Finding the pressure that gives MoSi7C8 (R3m) a set lattice parameter c

The task was to find the pressure that brought the lattice parameter c of MoSi7C8 (R3m) to 61.89 Å, within 0.03 Å. Calculations were done with PBE in VASP. The search was limited to the settings for which runs were possible, namely 0, 2, 4 and 6 GPa.

The first run, at 2 GPa, gave 62.07 Å. The result so far was too high. It is known that pressure usually shortens the lattice parameters, so 4 GPa was chosen next and gave 61.89 Å. This met the target of 61.89 Å within the tolerance after two runs in total.